For Si4SnC5 (P3m1), I'm looking for the biaxial strain in the (0001) plane that gives a volume per atom of 11.587 Å³ ± 0.020 Å³, using SevenNet-l3i5 in SevenNet 0.13.0. For this check, the available settings are -0.75, 0, +0.75 and +1.5 %, so the answer has to come from one of those.

The first calculation, at +1.5 %, gives 11.871 Å³. The value so far is too high. Since stretching a crystal usually gives it more volume, the next run goes to +0.75 %, which gives 11.733 Å³. Drawing a straight line through the last two results puts the target near -0.04 %. I ran the nearest setting, 0 %, and got 11.596 Å³. Close enough to the target of 11.587 Å³. Done after three runs.